## Adjusting share of Ga replaced by Al to reach a target lattice parameter c in InGaZnO4 (R3m)

The aim is to find the share of Ga replaced by Al that brings the lattice parameter c of InGaZnO4 (R3m) to 25.97 Å, within a tolerance of 0.01 Å. The calculations are carried out with MACE-MPA-0 in MACE 0.3.16. No settings other than 0, 33.3, 66.7 and 100 % could be computed in this series.

Starting at 66.7 %, the calculation yielded 26.04 Å. The value exceeds the target, and one run alone does not indicate the direction. A second run at 100 % gave 25.97 Å. The result agrees with the target of 25.97 Å within the tolerance, so no further runs are needed. The search took two runs.